Search over strain along [1-100] under uniaxial stress for Al4C3 (R-3m), target band gap 1.259 eV within 0.030 eV, using PBEsol in VASP. Settings other than -4.5, -3, -1.5 and 0 % cannot be run.

Beginning at -3 %: 0.858 eV.

Too low. A second run at 0 % shows which way to go. It gives 1.239 eV. That meets the target of 1.259 eV within tolerance after two runs. Search complete.